We search 12 crystals that contain selenium for one with an effective electron mass of 0.50 mₑ, give or take 0.02 mₑ, running r2SCAN+D3(BJ) in VASP 6.6.1 for one candidate at a time.

Earlier calculations supply the minimum direct gap of the candidates. They appear in the following table.

```
candidate           minimum direct gap (eV)
In4TeSeS2 (Cm)                        1.004
Sb2TeSe2 (R-3m)                       0.580
Sn3Se4S2 (P3m1)                       1.304
W3TeSe2S3 (Cm)                        1.178
In8TeSe4S3 (P3m1)                     0.582
Ga7InSe7S (P3m1)                      1.341
WSeS (Pm)                             1.362
MoSe2 (P6_3/mmc)                      1.499
AlGa2In3Se3S3 (Cm)                    1.268
In4Se3S (C2/m)                        0.974
Ga3InSe4 (Cm)                         1.157
NbSeSBr2 (C2/m)                       1.230
```

The choice follows a trend from earlier results: in crystals that contain selenium, the minimum direct gap and effective electron mass mostly rise together, so a larger minimum direct gap points to a larger effective electron mass.

1. The calculation for In4TeSeS2, our first pick, gives 0.16 mₑ.
2. We need a higher value and turn to AlGa2In3Se3S3, with a larger minimum direct gap of 1.268 eV. It returns 0.20 mₑ.
3. Below target, so a larger minimum direct gap is next: WSeS (1.362 eV) gives 0.49 mₑ.

This is the crystal we want, and the search ends.